Which of 11 crystals of space group Cmmm has a density of 5.9 g/cm³, within 0.2 g/cm³? The candidates are calculated one by one with PBE in SIESTA.

The table below lists the candidates together with their mean atomic masses, which are already known.

```
candidate  mean atomic mass (u)
TiMnO4                    27.80
VRuO4                     36.00
FeCo                      57.39
Mg2TiB6                   17.93
NbV3O8                    31.14
TaRuO4                    57.67
NbRuO4                    43.00
NbMoO4                    42.14
Li5Mg3                    13.45
VSi                       39.51
MoSnS4                    57.15
```

In earlier results for crystals of space group Cmmm, the mean atomic mass and the density mostly rise together: a higher mean atomic mass goes with a higher density. This is used to select candidates.

1. The first candidate is FeCo, whose density comes out as 8.2 g/cm³.
2. This is too high, so a crystal with a lower mean atomic mass is taken next: VSi, whose mean atomic mass is 39.51 u. It gives 5.0 g/cm³.
3. A straight line through the last two results puts the target at a mean atomic mass of about 44.54 u. Of the remaining candidates, NbRuO4 comes nearest (43.00 u), and it gives 6.2 g/cm³.
4. A straight line through the last two results puts the target at a mean atomic mass of about 42.13 u. NbMoO4 comes nearest among those left, at 42.14 u. It gives 6.0 g/cm³.

This crystal is therefore the one sought, and the search ends.